The share of Ni replaced by Cu that gives Ni (fcc) a chosen volume per atom

At which share of Ni replaced by Cu does the volume per atom of Ni (fcc) reach 11.352 Å³? A deviation of 0.040 Å³ is allowed. The runs use MEAM in LAMMPS. The settings at which a calculation may be performed are restricted to 0, 25, 50, 75 and 100 %.

A first calculation at 75 % gives 11.574 Å³. Too high so far. One point cannot show the trend. The next run is at 100 %, and it gives 11.794 Å³.

A linear estimate from the last two runs points to about 50 %. The run at 50 % is the nearest possible. Its value is 11.352 Å³. The target is met within the tolerance. That ends the search after three runs.